**A search of crystals that contain tin for a chosen formation energy**

The aim is to identify, among 10 crystals that contain tin, a crystal with a formation energy of -1.028 eV/atom within 0.080 eV/atom, calculating the formation energy of one candidate after another with r2SCAN in VASP 6.6.1.

The candidates are listed below together with their known mean atomic mass.

```
candidate           mean atomic mass (u)
TiSnPb2O6 (R3m)                       68
HfSnS4 (P-42_1m)                      71
Sn2BiSb3Te8 (Pm)                     131
ZnSnAsP (R3m)                         72
BeCdSnPbAs4 (I-4)                     93
Zr2Sn2SeS7 (Cm)                       60
SnPb2Te2Se (P-3m1)                   145
SiSn2C (P-4m2)                        69
NiAg2Sn (P4/nmm)                      98
SiSn3O8 (P2)                          43
```

Earlier results for crystals that contain tin point to a tendency for the formation energy to be higher when the mean atomic mass is higher, and the search makes use of this.

1. The calculation for SiSn2C, the first candidate, yields a formation energy of 0.654 eV/atom.
2. As the result is too high, the search moves to a lower mean atomic mass and takes SiSn3O8 (43 u), which comes out at -2.064 eV/atom.
3. By a linear estimate from the last two results, the target corresponds to a mean atomic mass near 53 u. The closest remaining candidate is Zr2Sn2SeS7 (60 u), which yields -1.063 eV/atom.

This result lies within the tolerance, and the crystal is the one sought.